For In2Ni6BiSb (Pmm2), we search for the biaxial strain in the (100) plane that brings the mean nearest-neighbour distance to 2.5180 Å, accepting any result within 0.0010 Å. All runs use PBEsol in SIESTA. Runs are available at -1, -0.5, 0, +0.5 and +1 % and at no other settings.

The first run, at 0 %, gives 2.5022 Å.

The value obtained so far is too low. Since stretching a crystal usually moves its atoms apart, the next run uses +0.5 %, which gives 2.5095 Å.

At +1 %, the available setting closest to the linear estimate of +1.08 % from the last two runs, the result is 2.5181 Å.

This is within the tolerance, so the search is complete.

The table below lists every run described above, in the order in which it was made.

```
strain (%)  mean nearest-neighbour distance (Å)
0                                        2.5022
0.5                                      2.5095
1                                        2.5181
```